Calculations with PBEsol in VASP, made for one candidate at a time, are used to identify which of 12 crystals of space group Cmmm has a formation energy of -1.84 eV/atom, within 0.09 eV/atom. Each candidate's mean atomic mass, known beforehand, is given in the following table.

| candidate | mean atomic mass (u) |
|---|---|
| TiW | 115.9 |
| CdAuGe8 | 89.0 |
| TaIrO4 | 72.9 |
| TiMo7 | 89.9 |
| WMo3 | 117.9 |
| Cs2Sn2BrCl5 | 76.0 |
| NbWO4 | 56.8 |
| Mg3PbSe2S2 | 62.8 |
| NbSnS4 | 56.6 |
| RbKAl2H8 | 15.5 |
| VSbO4 | 39.4 |
| HfGe2SnO8 | 47.5 |

Earlier results for crystals of space group Cmmm show that those with a higher mean atomic mass mostly have a higher formation energy, and this guides the choice.

1. Calculation begins with Cs2Sn2BrCl5, which gives -1.46 eV/atom.
2. Too high a result leads to Mg3PbSe2S2, a candidate with a lower mean atomic mass (62.8 u). The calculation gives -1.07 eV/atom.
3. The result for Mg3PbSe2S2 moved away from the target, against the rule of thumb, so the mean atomic mass is not all that determines the outcome. The search continues. Since the result exceeds the target, the next candidate is VSbO4, with a lower mean atomic mass of 39.4 u. Its result is -1.88 eV/atom.

The result matches the target of -1.84 eV/atom within the tolerance, so this is the crystal that was looked for.